### Selecting from crystals of space group R3m by minimum direct gap

This search aims to identify, among 8 crystals of space group R3m, one whose minimum direct gap equals 3.02 eV within 0.08 eV. The minimum direct gap of each candidate is computed individually with SOGGA in VASP. Values of mean atomic mass, already available for each candidate, are as follows.

<table>
<tr><th>candidate</th><th>mean atomic mass (u)</th></tr>
<tr><td>Zn3BeSeS3</td><td>48</td></tr>
<tr><td>Zn3CdSeS3</td><td>60</td></tr>
<tr><td>ZnHg2PbTe4</td><td>148</td></tr>
<tr><td>Zn3HgSeS3</td><td>71</td></tr>
<tr><td>MgHg2PbTe4</td><td>143</td></tr>
<tr><td>MgZn3SeS3</td><td>49</td></tr>
<tr><td>SiC</td><td>20</td></tr>
<tr><td>Mg2Zn3TeSe4</td><td>69</td></tr>
</table>

For crystals of space group R3m, the minimum direct gap is mostly smaller where the mean atomic mass is higher, according to earlier results. This relation informs the selection.

The first calculation concerns ZnHg2PbTe4. Its minimum direct gap comes out at 0.31 eV. Because the result lies below the target, the choice falls on a crystal with a lower mean atomic mass, namely SiC (20 u). The calculated value is 2.98 eV. This crystal is therefore the one sought, and the search ends here.